We want the shear strain between [100] and [010] that brings the minimum direct gap of TiS3 (P2_1/m) to 0.890 eV. A deviation of up to 0.010 eV is accepted. The runs use HSE06+D3, in VASP. The available settings are 0, +1.8, +3.6 and +5.4 %. No others can be run.

A first calculation at 0 % gives 1.078 eV.

The first setting was the outermost one available. Its value was too high. So the remaining choices all lie on one side. We try +1.8 % next and obtain 1.042 eV.

Closer, but not there yet. Going further, to +5.4 %, gives 0.884 eV.

The result falls within the tolerance. No further runs are needed.